At what pressure is the volume per atom of TiC (rock salt) equal to 9.60 Å³, within 0.02 Å³? We settle this with GFN1-xTB calculations in tblite. Calculations can be done at 0, 3, 6 and 12 GPa and at no other settings.

The first run, at 0 GPa, gives 9.80 Å³.

The current value is too high. From physics, pressure lowers the volume per atom, so the search moves on to 3 GPa. The result is 9.69 Å³.

Drawing a straight line through the last two results, we expect the target at about 5.5 GPa. At 6 GPa, the nearest setting we can use, the result is 9.59 Å³.

That meets the target, so we stop after three runs.